### On the strain along [0001] under uniaxial stress required for a given mean nearest-neighbour distance of Mg2SiSnO6 (R3)

The aim is to find the strain along [0001] under uniaxial stress at which the mean nearest-neighbour distance of Mg2SiSnO6 (R3) equals 1.8916 Å, within a tolerance of 0.0005 Å. The calculations use PBE+D3(BJ) in the unnamed code. The set of settings at which calculations were possible is limited to 0, +1.2, +2.4 and +3.6 %.

The starting point is 0 %, for which the calculation returns 1.8854 Å. The search has so far produced a value that is too low. As stretching a crystal usually moves its atoms apart, the next run is made at +1.2 %, which returns 1.8886 Å. The last two results, joined by a straight line, indicate a setting of about +2.3 %. The next run uses the closest available value, +2.4 %, and gives 1.8916 Å. The result is therefore within the tolerance, and the search concludes.